The question is at which pressure the mean nearest-neighbour distance of Co5Ir (Amm2) reaches 2.4817 Å, within 0.0010 Å. I answered it with PBE calculations in VASP 6.6.1. You can't pick an arbitrary value here. Runs are possible only at 0, 1.5, 3 and 6 GPa.

A first calculation at 0 GPa comes out at 2.4880 Å.
The value so far is too high. Since pressure usually brings the atoms closer together, the next setting to try is 3 GPa, and that gives 2.4765 Å.
The linear estimate through the last two runs is about 1.6 GPa. Running the nearest setting, 1.5 GPa, gives 2.4820 Å.
That meets the target within the tolerance, and the search ends here.